**Screening crystals of space group C2 by volume per atom: a guide for beginners**

In this example we have 12 crystals of space group C2 and want to find one whose volume per atom is 31.974 Å³, within 0.600 Å³. The volume per atom is calculated for one candidate at a time, using PBE in the unnamed code.

For each candidate the mean atomic mass is known in advance, as the following table shows.

```json
[
  {"candidate": "CdSi2SnO7", "mean atomic mass (u)": 36.30},
  {"candidate": "Ti2GeO6", "mean atomic mass (u)": 29.37},
  {"candidate": "Al3In2As5", "mean atomic mass (u)": 68.52},
  {"candidate": "TiTaSi3Ge", "mean atomic mass (u)": 64.28},
  {"candidate": "Cd2Sn2As3P", "mean atomic mass (u)": 89.75},
  {"candidate": "V2MnCuO7", "mean atomic mass (u)": 30.21},
  {"candidate": "MgZn3Cd2O6", "mean atomic mass (u)": 45.10},
  {"candidate": "In2AsP", "mean atomic mass (u)": 83.88},
  {"candidate": "Ga3In2P5", "mean atomic mass (u)": 59.37},
  {"candidate": "ScInGe2O7", "mean atomic mass (u)": 37.91},
  {"candidate": "YSc3AlGaN6", "mean atomic mass (u)": 33.71},
  {"candidate": "Te2Se", "mean atomic mass (u)": 111.39}
]
```

For crystals of space group C2, earlier results suggest that a higher mean atomic mass usually goes together with a larger volume per atom. This gives us a useful hint about which candidate to try next. The first candidate is ScInGe2O7, and the calculation gives a volume per atom of 13.153 Å³. Since the result is too low, the next candidate should have a higher mean atomic mass. Te2Se, at 111.39 u, gives 32.162 Å³. That is close enough to 31.974 Å³, which makes this crystal the one we wanted. We needed two runs to find it.